**Selection of a crystal by formation energy from crystals that contain titanium**

Among 8 crystals that contain titanium, one with a formation energy of -2.89 eV/atom, within 0.10 eV/atom, is sought. The formation energy is calculated for one candidate after another with PBE in CP2K.

The table below lists the mean nearest-neighbour distance of the candidates as known from earlier calculations.

| candidate | structure | mean nearest-neighbour distance (Å) |
|---|---|---|
| TiB2 | P6/mmm | 1.96 |
| Ba3ZrTi2O9 | Pmm2 | 2.14 |
| HfTi2VSi4 | Pmmm | 2.58 |
| Ti2VSi6 | Fmmm | 2.60 |
| Hf4TiSi2SnO16 | P-4m2 | 1.82 |
| TiIn | P4/mmm | 3.01 |
| Ti2WMoCN | Imm2 | 2.04 |
| TiTa2NbRu4 | Cmmm | 2.70 |

The choice is guided by earlier results for crystals that contain titanium, in which those with a larger mean nearest-neighbour distance mostly have a higher formation energy. A formation energy of -1.07 eV/atom is obtained for the first candidate, TiB2. The result exceeds the target, and a candidate with a smaller mean nearest-neighbour distance is therefore chosen, namely Hf4TiSi2SnO16 (1.82 Å). It yields -2.94 eV/atom. The target is met by this crystal, so no further candidates are examined.